Target: a density of 5.790 g/cm³ (tolerance 0.005 g/cm³) for LaYAl2O6 (I-42m), adjusted through the strain along [100] under uniaxial stress. Method: SevenNet-0, SevenNet. The computed settings are restricted to -1.6, -0.8, 0, +0.8 and +1.6 %.

Starting at 0 %, the calculation gives 5.835 g/cm³.

The result is too high. The side of the next step is fixed by the fact that stretching a crystal usually lowers its density, and the run at +1.6 % gave 5.787 g/cm³.

The result agrees with the target of 5.790 g/cm³ within the tolerance, so no further runs were made.

Interpolation between the runs places exactly 5.790 g/cm³ at about +1.500 %.